The aim was to find, among 11 crystals of space group P6/mmm, a crystal whose density equals 1.7 g/cm³ to within 0.3 g/cm³. Each candidate was calculated in turn using PBE in the unnamed plane-wave code. The candidates and their known mean atomic masses are listed in the table below.

| candidate | mean atomic mass (u) |
|---|---|
| Hf3C2 | 111.90 |
| W2Br2F | 109.30 |
| Al3BiO | 61.19 |
| YSc2 | 59.61 |
| Ga2SeS2 | 56.51 |
| ZrTi2B3 | 36.56 |
| B2Bi3 | 129.71 |
| TaPtGe4 | 111.09 |
| GaP | 50.35 |
| Cs2Y | 118.24 |
| Ca2Be | 29.72 |

The selection relied on a trend seen in earlier results for crystals of space group P6/mmm, in which a higher mean atomic mass usually accompanies a higher density.

1. W2Br2F was calculated first, with a density of 5.8 g/cm³.
2. The result lies above the target. The next candidate, Ga2SeS2, has a lower mean atomic mass (56.51 u) and gave 3.6 g/cm³.
3. With the result above the target, the search moved to Ca2Be, whose mean atomic mass is lower at 29.72 u, and obtained 1.9 g/cm³.

The target is met by Ca2Be, with a value of 1.9 g/cm³, after three runs.